Here we search for the share of In replaced by Al that brings the Debye temperature of MgIn4CdS8 (F-43m) to 290.3 K within 5.0 K, using PET-OMAD-S in UPET. Keep in mind that runs are possible only at 25, 50, 75 and 100 %.

The starting run at 75 % comes out at 365.1 K. Since the result is too high and one run gives no direction, we add a run at 25 %. It gives 292.6 K. That is within the tolerance, and the search ends here.